Finding a wanted lattice parameter a among crystals with the rock-salt structure

We search 11 crystals with the rock-salt structure for a lattice parameter a of 5.953 Å within 0.080 Å, computing one candidate at a time with WC in Quantum ESPRESSO. The table below lists the mean atomic mass of every candidate, which is already known.

| candidate | mean atomic mass (u) |
|---|---|
| LaSe | 108.94 |
| LiCl | 21.20 |
| CsF | 75.95 |
| GaN | 41.87 |
| YSb | 105.33 |
| InN | 64.41 |
| TiC | 29.94 |
| WC | 97.93 |
| TiN | 30.94 |
| KI | 83.00 |
| AgBr | 93.89 |

Among crystals with the rock-salt structure, those with a higher mean atomic mass mostly have a larger lattice parameter a in earlier results, and this guides our choice.

The search begins with LiCl. The calculation yields a lattice parameter a of 5.074 Å. Since the value falls short of the target, GaN comes next, with a higher mean atomic mass of 41.87 u. It gives 4.231 Å. With GaN, the value moves the wrong way. The mean atomic mass does not tell the whole story, so you keep searching. To raise the value, you take WC, with a higher mean atomic mass (97.93 u), and obtain 4.357 Å. The value is too low. Next is LaSe, whose mean atomic mass of 108.94 u is higher, and the result is 6.029 Å. The value is close enough to 5.953 Å, so this crystal is the answer.